**Searching crystals that contain sulfur for a given minimum direct gap**

Among 13 crystals that contain sulfur, I looked for one with a minimum direct gap of 2.23 eV to within 0.10 eV, running PBE+D3(BJ) in Quantum ESPRESSO on one candidate after the other.

The table lists the mean nearest-neighbour distance for each candidate, as obtained in earlier calculations.

```
candidate,mean nearest-neighbour distance (Å)
Ga8Se7S (P3m1),2.450
AgSO3 (P2_1/m),1.694
Al4TeSe2S (P3m1),2.472
Al4Se3S (Pm),2.401
Al2Cu2Bi2S3Cl8 (P6_3/m),2.238
In4Se3S (C2/m),2.613
SiS2 (I-42d),2.142
Sn2Se3S (P-3m1),2.689
MgAl2Se2S2 (R-3m),2.303
SiS2 (Ibam),2.141
MgZnCdS3 (P3m1),2.401
GaIn5Se5S (P3m1),2.613
In4TeSeS2 (P3m1),2.647
```

For crystals that contain sulfur, earlier results link a larger mean nearest-neighbour distance to a smaller minimum direct gap in most cases. This is used to pick the next candidate.

The first candidate is In4Se3S, with a minimum direct gap of 0.46 eV. That is too low, so the next pick has a smaller mean nearest-neighbour distance: SiS2 (Ibam), with 2.141 Å. It gives 3.00 eV. A straight line through the last two results puts the target at a mean nearest-neighbour distance of about 2.284 Å. Of the remaining candidates, MgAl2Se2S2 comes closest with 2.303 Å, and it gives 2.28 eV. The value is acceptably close to 2.23 eV, which makes this crystal the answer.